# Al2NiAg (R3m) and biaxial strain in the (0001) plane: a step-by-step search for a wanted in-plane stress

In this example we want to find the biaxial strain in the (0001) plane at which the in-plane stress of Al2NiAg (R3m) comes to 2.600 GPa, within 0.600 GPa. We answer this with calculations using PBEsol in VASP 6.6.1. Only -3, -1.5, +1.5 and +3 % are available as settings for the runs, and any answer must be chosen from among them.

Our first calculation, at +3 %, yields 5.077 GPa. Since the result so far is too high and since more stretching needs more tensile stress, the sensible next step is +1.5 %. Running it gives 2.832 GPa. That result is close enough to the target, 2.600 GPa, and the search ends after two runs.